Target: elastic constant C44 of 33.17 GPa, tolerance 7.00 GPa. Candidates: 11 crystals of space group P3m1. Method: PET-MAD-S 1.6. Program: UPET 0.3.1. Calculations are made one candidate at a time.

Earlier calculations give the following values of volume per atom for the candidates.

\begin{tabular}{lr}
\hline
candidate & volume per atom (Å³) \\
\hline
Zn2BeS3 & 17.86 \\
GaIn2Sb2As & 30.76 \\
Cd2SeS & 27.02 \\
Cd4Hg2Te3Se3 & 32.18 \\
AgPdSnSb & 22.19 \\
CaZnCdSb2 & 27.33 \\
HfW2MoN4 & 10.44 \\
HfTa2CN2 & 11.23 \\
HgZnTe2 & 31.92 \\
InAuSb2 & 31.84 \\
Al6SbAs3P2 & 23.13 \\
\hline
\end{tabular}

Earlier results for crystals of space group P3m1 show that those with a larger volume per atom mostly have a lower elastic constant C44. This guides the choice of candidates. Candidate 1: InAuSb2. Calculated elastic constant C44: 6.10 GPa. To raise the result, GaIn2Sb2As is chosen, whose volume per atom is smaller (30.76 Å³). Its value is 22.06 GPa. The value is too low. CaZnCdSb2, with its smaller volume per atom of 27.33 Å³, is calculated next and yields 15.00 GPa. The value for CaZnCdSb2 deviates from the trend expected from its volume per atom. Factors other than volume per atom evidently contribute. The search goes on. Since the value falls short of the target, the search moves to a smaller volume per atom. Cd2SeS, at 27.02 Å³, gives 12.94 GPa. Cd2SeS moves the result in the wrong direction. The rule based on volume per atom does not hold in this case, and the search is continued. To raise the result, Al6SbAs3P2 is chosen, whose volume per atom is smaller (23.13 Å³). Its value is 32.36 GPa. This is the crystal that was looked for. No further candidates are examined.